At which biaxial strain in the (001) plane does the volume per atom of SnPb3Se4 (Cmmm) reach 28.8 Å³, to within 0.1 Å³? Calculations with PBE in GPAW are used to find out. The choice of settings is limited to -1.5, -0.75, 0, +0.75 and +1.5 %, and no further values can be calculated.

A first calculation at +0.75 % yields 29.6 Å³. The value so far is too high. Since stretching a crystal usually gives it more volume, the next setting to try is 0 %, which gives 29.3 Å³. The last two points, joined by a straight line, reach the target at about -1.25 %. The closest available setting, -1.5 %, gives 28.8 Å³. The result falls within the tolerance, so no further runs are needed. In all, three runs were made.